# A crystal with the wanted density among crystals that contain rhenium

The aim is to find, among 12 crystals that contain rhenium, one with a density of 10.7 g/cm³, within 0.2 g/cm³. We calculate the density for one candidate at a time with PBE in VASP 6.6.1.

The table below gives the known mean atomic mass of each candidate.

```
candidate,structure,mean atomic mass (u)
Re2Br,R-3m,150.77
Sc3Re,I4/mmm,80.27
LiRe2H3,P6/mmm,63.73
PdRe,WC type,146.31
CaRe2,fluorite,137.50
Cu4Re3,Pm-3m,116.12
K2SmReO6,Fm-3m,51.08
ReSb2,P4/mmm,143.24
ReB3,Pmm2,54.66
RuReP4,F-43m,68.53
LiRe2,cubic Laves,126.45
ReSbN,P4/nmm,107.33
```

Among crystals that contain rhenium, a higher mean atomic mass has mostly gone with a higher density in earlier results, and the search uses that as a guide.

The first candidate is Cu4Re3, with a density of 11.6 g/cm³. The result is above the target, so the next candidate should have a lower mean atomic mass. ReSbN, with 107.33 u, comes out at 10.6 g/cm³. This is the crystal the search was after, found after two runs.